Calculations with PBE in SIESTA 5.4.2 are used to find out at which pressure the lattice parameter b of V12AlSn3 (Pmmm) equals 4.7987 Å, within 0.0090 Å. Only the following settings are available for runs: 0, 5, 10 and 20 GPa.

We begin at 10 GPa and obtain 4.8727 Å. The value so far is too high. Since pressure usually shortens the lattice parameters, the next setting should be 20 GPa. The run at 20 GPa gives 4.7935 Å.

This result is close enough to the target of 4.7987 Å, and we stop here after two runs. If we interpolate between the runs, we find that 4.7987 Å itself would be reached near 19.34 GPa.